### A target density among crystals that contain copper

Among 11 crystals that contain copper, one with a density of 10.79 g/cm³, within 0.20 g/cm³, is sought. Candidates are calculated one at a time with r2SCAN in the unnamed plane-wave code.

Known for all candidates is the mean atomic mass, listed here:

```
candidate,structure,mean atomic mass (u)
TiCu3,Fm-3m,59.6
InCu4Ag,F-43m,79.5
CuAgRu,P3m1,90.8
NaCu4Sb2,R-3m,74.4
Ni2CuGe2,Pmma,65.2
TaCu3Se2S2,Cmm2,74.2
Ta2NbCo2Cu,I4/mmm,106.0
NiCu2,Cmcm,61.9
Al2CuPt,P3m1,78.1
NaCuTe,P4/nmm,71.4
ZnCu2SiS4,I-4,43.6
```

Earlier results for crystals that contain copper link mean atomic mass and density: where the mean atomic mass is higher, the density is mostly higher. This rule guides the search.

Calculated first, Ni2CuGe2 gives a density of 8.43 g/cm³. The value falls short, so the next candidate has a higher mean atomic mass: InCu4Ag (79.5 u), giving 9.37 g/cm³. A straight line through the last two results puts the target at a mean atomic mass of about 101.1 u. Of those left, Ta2NbCo2Cu comes nearest (106.0 u), and it gives 12.42 g/cm³. A linear estimate puts the target near a mean atomic mass of 91.8 u, so CuAgRu, the nearest remaining at 90.8 u, comes next. The result is 10.67 g/cm³. This crystal meets the target within the tolerance, which ends the search.